Question: at what biaxial strain in the (0001) plane is the in-plane stress of WMoSeS3 (P3m1) equal to -5.418 GPa, within 0.900 GPa? Method: MACE-MPA-0+D3(BJ) calculations with MACE. The choice is limited to -3, -1.5, +1.5 and +3 %, the only settings at which runs can be made.

We start at -3 % and get -10.460 GPa.

The value is too low. Since more stretching needs more tensile stress, the next setting to try is -1.5 %, which gives -4.807 GPa.

That is close enough to -5.418 GPa, so we stop.